This report tracks a search among 11 crystals of space group I-4m2 for a Fermi velocity of 2.91 ×10⁵ m/s within 0.40 ×10⁵ m/s, using PBEsol in VASP, one candidate per run. Earlier calculations give the following volume per atom for the candidates:

| candidate | volume per atom (Å³) |
|---|---|
| MgGaIn | 23.75 |
| MnFePt2 | 13.62 |
| MgZnGa | 20.73 |
| NbGa2Ru | 14.89 |
| TiAl2Ag | 15.96 |
| TaAl2Ni | 14.39 |
| FeCo2Ni | 10.56 |
| SnSb | 27.72 |
| SnBi | 30.00 |
| GaSi | 16.53 |
| MgGaAu | 20.87 |

In earlier results for crystals of space group I-4m2, the Fermi velocity is mostly higher where the volume per atom is larger. This is used to pick candidates.

The first calculation, for MgGaIn, gives 12.35 ×10⁵ m/s. This is too high, so next is a crystal with a smaller volume per atom: FeCo2Ni, with 10.56 Å³. It gives 3.07 ×10⁵ m/s. This crystal fits the target within tolerance, so the search stops here.